## Screening of crystals of space group P3m1 for a target longitudinal speed of sound

Among 8 crystals of space group P3m1, a crystal with a longitudinal speed of sound of 4.985 km/s within 0.060 km/s is sought. The candidates are calculated one after another with Stillinger-Weber in LAMMPS.

Values of the volume per atom are available from earlier calculations for all candidates and are collected in the table below.

| candidate | volume per atom (Å³) |
|---|---|
| Zn6TeSe5 | 23.84 |
| ZnHgSe2 | 25.27 |
| Zn4TeSeS2 | 22.91 |
| Cd5Hg3SeS7 | 25.29 |
| Zn4TeSe3 | 24.29 |
| Cd4TeSeS2 | 27.62 |
| Hg4TeSeS2 | 27.73 |
| Zn5CdTe5S | 27.57 |

Earlier results indicate that, within crystals of space group P3m1, the longitudinal speed of sound mostly falls as the volume per atom rises: those with a larger volume per atom have a lower longitudinal speed of sound. The search was directed on this basis. The search is begun with Zn5CdTe5S, giving 3.957 km/s. This result is too low, so a crystal with a smaller volume per atom is taken next: Cd5Hg3SeS7, with a volume per atom of 25.29 Å³. It gives 4.201 km/s. The value is too low, and Zn4TeSeS2, having a smaller volume per atom of 22.91 Å³, is therefore examined. It gives 5.492 km/s. Linear estimation based on the previous two results points to a volume per atom of about 23.84 Å³. Accordingly, Zn6TeSe5, with 23.84 Å³, is calculated next, giving 4.644 km/s. After four runs, the search was concluded without a match. A volume per atom between 22.91 Å³ and 23.84 Å³ is indicated for the sought crystal by the guiding rule and the data collected, but no untried candidate lies within that range. The nearest result was that of Zn6TeSe5, 4.644 km/s.